## Matching a chosen minimum direct gap within a set of crystals of space group R-3m

We want to find, among 9 crystals of space group R-3m, one with a minimum direct gap of 4.23 eV give or take 0.10 eV. Each candidate is calculated in turn using Quantum ESPRESSO 7.5 with revPBE. The structures used here were relaxed beforehand with PBEsol. The following table gives the mean atomic mass of each candidate, known before the search starts.

| candidate | mean atomic mass (u) |
|---|---|
| MgO | 20.2 |
| SiGe5N8 | 35.9 |
| Y2In3N5 | 59.2 |
| Y2Al3N5 | 32.9 |
| Pb2TeSe | 155.2 |
| KLuF4 | 48.3 |
| Mg3ZnO4 | 25.3 |
| MgZnO2 | 30.4 |
| TlBiTe2 | 167.1 |

Previous results for crystals of space group R-3m show minimum direct gap mostly decreasing as mean atomic mass increases, so the candidates are chosen with that in mind.

First up is Y2Al3N5. The calculation gives a minimum direct gap of 1.60 eV. That is too low, so we move to a crystal with a lower mean atomic mass: MgO, at 20.2 u. It gives 4.28 eV. Since the value is within the tolerance, this is the crystal the search was meant to find.